## The thickness of a film with (110) faces at which Zn2SiO4 (I-42d) reaches a given electron affinity

This part of the data set asks at which thickness of a film with (110) faces the electron affinity of Zn2SiO4 (I-42d) reaches 5.297 eV, within 0.030 eV. The answer comes from calculations with PBEsol in GPAW. Calculations exist at 5, 7.5, 9.9 and 12.4 Å. Settings in between were not run.

A first run is made at 12.4 Å. It gives 5.500 eV.

The search started at one end of the available settings. That first value is too high, so the remaining candidates all lie on one side, and 9.9 Å comes next. Its result is 5.484 eV.

That moved toward the target without reaching it. Going further, to 7.5 Å, gives 5.310 eV.

That lies close enough to the target of 5.297 eV, so no further runs are needed.